The target is a uniaxial stress of 3.33 GPa for BeSiN2 (I-42d), within 0.50 GPa. I varied the strain along [001] under uniaxial stress and calculated each setting with MACE-MPA-0 in MACE. I can only run it at -1.6, -0.8, +0.8 and +1.6 %.

I started at +1.6 %. That gives 4.94 GPa.

The current value is too high. The relevant fact here is that more stretching needs more tensile stress. Following it, the next setting is +0.8 %. That run gives 2.45 GPa. I ran out of settings to try. The target of 3.33 GPa is bracketed by +0.8 % and +1.6 %, which sit next to each other. Neither result is close enough. The best available is +0.8 %, at 2.45 GPa. Drawing a straight line between the two results, the target would fall at about +1.08 %.